Searching crystals of space group P4/mmm for a target elastic constant C33

We look for a crystal with an elastic constant C33 of 113 GPa, allowing 10 GPa, among 14 crystals of space group P4/mmm. One candidate at a time is calculated with SevenNet-0 in SevenNet.

The table below lists the formation energy of each candidate, taken from earlier calculations.

| candidate | formation energy (eV/atom) |
|---|---|
| Mn6GaPbC2 | 0.00 |
| ScZn2Ge | -0.45 |
| NaLaSn2O6 | -2.10 |
| BaTiAl2O6 | -2.56 |
| LuYSn6 | -0.40 |
| BaZrAl2O6 | -2.87 |
| Mn6GeSnC2 | -0.12 |
| Ca2TiSnO6 | -2.61 |
| CoRuSi2 | -0.49 |
| TiNbCo6 | -0.24 |
| Nb3Co12Mo | -0.12 |
| BaHfAl2O6 | -2.88 |
| SrCa6Si | -0.04 |
| Mn2FePd9 | -0.16 |

For crystals of space group P4/mmm, previous results suggest a simple guide: where the formation energy is higher, the elastic constant C33 is mostly lower. The candidates are picked with this in mind.

First calculated is BaHfAl2O6, and the result is 340 GPa. Because this is too high, we try LuYSn6, which has a higher formation energy (-0.40 eV/atom), and obtain 61 GPa. Since the result lies below the target, we turn to a crystal with a lower formation energy. This is CoRuSi2, at -0.49 eV/atom, and it gives 349 GPa. Since the result lies above the target, we turn to a crystal with a higher formation energy. This is ScZn2Ge, at -0.45 eV/atom, and it gives 107 GPa. That is within the tolerance of the target, and this crystal is the one we wanted.